## Searching crystals of two elements for a target maximum atomic spin moment

The question is which of 9 crystals of two elements comes within 0.08 μB of a maximum atomic spin moment of 0.87 μB. Calculations with PBEsol in SIESTA check one candidate at a time. Structure relaxation precedes these calculations and uses PBE.

The density of states near the Fermi level of each candidate is known from earlier calculations and appears below.

```
candidate           DOS within 0.2 eV of the Fermi level (states/eV per atom)
FeNi3 (Cu3Au type)                                                       0.73
NiPt (P4/mmm)                                                            1.54
Co2Ag3 (R-3m)                                                            1.04
VPt3 (Cu3Au type)                                                        1.13
Mn3Al (Fm-3m)                                                            1.45
Fe2Ni3 (C2/m)                                                            1.00
MnPd3 (Cu3Au type)                                                       0.95
LuNi5 (P6/mmm)                                                           1.05
Ni3Pd2 (C2/m)                                                            1.69
```

In crystals of two elements, a higher density of states near the Fermi level usually comes with a smaller maximum atomic spin moment, according to earlier results. The search relies on this.

1. The first calculation treats Co2Ag3 and yields 1.79 μB.
2. That is too high, so the next candidate has a higher density of states near the Fermi level: Mn3Al, at 1.45 states/eV per atom. It gives 0.89 μB.

That is within the tolerance, so this crystal is the one sought. The search stops here.